The task is to find which of 13 crystals of three elements has a density of 7.81 g/cm³, within 0.20 g/cm³. For this, the density of one candidate after another is calculated with r2SCAN, using the unnamed plane-wave code. Each candidate has a known mean atomic mass, and these values are listed in the following table.

| candidate | structure | mean atomic mass (u) |
|---|---|---|
| GeSn3O8 | Immm | 46.40 |
| GaB6As | C2 | 26.19 |
| Ta3C2N | R32 | 96.81 |
| CoNi2Si6 | I4/mmm | 38.31 |
| SrCd2Sb2 | P-3m1 | 111.19 |
| In3TlS4 | I-42m | 84.63 |
| Si5Ge6Sn | C2 | 57.91 |
| VAlNi2 | Heusler | 48.83 |
| SrRhAs | P6_3/mmc | 88.48 |
| ZrSnSe3 | R3m | 89.37 |
| Ga2SbP | P3m1 | 73.05 |
| Zr3Ag3Hg2 | Pmm2 | 124.81 |
| CuPdSn8 | C222 | 111.96 |

In earlier results for crystals of three elements, crystals with a higher mean atomic mass mostly showed a higher density. Candidates are therefore picked with this trend in mind.

A value of 6.36 g/cm³ is obtained for SrRhAs, the first candidate. This result is too low, so a crystal with a higher mean atomic mass is chosen next: SrCd2Sb2, whose mean atomic mass is 111.19 u. It gives 5.99 g/cm³. The rule of thumb does not hold for SrCd2Sb2: its result has moved away from the target. Other factors besides mean atomic mass must play a part, and the search is continued. A higher mean atomic mass should bring the value up, so Zr3Ag3Hg2 is chosen, with 124.81 u. Its result is 10.25 g/cm³. If a straight line is drawn through the last two results, the target is expected at a mean atomic mass of about 117.01 u. The closest candidate left is CuPdSn8 (111.96 u), for which 7.73 g/cm³ is obtained. With this crystal the target is reached, so no further candidates need to be calculated.